Progress on adjusting pressure to bring the mean nearest-neighbour distance of BN (wurtzite) to a target value

For BN (wurtzite), the task is to tune the pressure until the mean nearest-neighbour distance is 1.546 Å, within 0.001 Å. Each setting is calculated with LDA in VASP 6.6.1. Only the settings 0, 2, 4 and 8 GPa are available for runs.

Our first calculation was done at 0 GPa. It gives 1.551 Å.

Our current value was too high. Physics helps here: pressure usually brings the atoms closer together. That fixes the side of the next setting, 2 GPa, and the run there gave 1.548 Å.

Taking a straight line through the last two runs, we expect the target near 3.3 GPa. The run at 4 GPa, the nearest setting available, gives 1.546 Å.

The value is within the tolerance, and we stopped the search at this point, after three runs in total.